The question here is which of 13 crystals of 5 elements has a formation energy of −0.95 eV/atom, within 0.10 eV/atom. The formation energy is calculated for one candidate at a time with SevenNet-0 in SevenNet.

Already known for all candidates, the mean atomic mass is collected in the table below.

| candidate | mean atomic mass (u) |
|---|---|
| LaTiRuSnO6 (F-43m) | 50.26 |
| Al4B4Sb2AsP5 (P1) | 39.03 |
| Na2Li2Ta3NbO12 (R3) | 44.38 |
| BaCaTiSnO6 (I-4) | 44.00 |
| Ga2Cd4AgAuO8 (C2) | 63.87 |
| Cs2CdPbBr3Cl3 (Pmmm) | 93.15 |
| Y2Sc4Al3InN10 (C2/m) | 34.67 |
| K4AgAuBiSb (Cm) | 99.00 |
| LaScTiSnO6 (F-43m) | 44.64 |
| Li2Pt4BiAsO8 (P4mm) | 75.38 |
| BaSrTiRuO6 (P4mm) | 46.99 |
| In6BiSbAs2P2 (C2) | 102.62 |
| SrYTiB2O7 (R3) | 29.83 |

Among crystals of 5 elements, a higher mean atomic mass has mostly gone with a higher formation energy in earlier results, and the choice of candidates follows this. First, SrYTiB2O7 is calculated, giving a formation energy of −2.86 eV/atom. With the value too low, Li2Pt4BiAsO8 follows, having a higher mean atomic mass of 75.38 u. It gives −0.98 eV/atom. The tolerance is satisfied, which identifies this crystal as the one the search was looking for.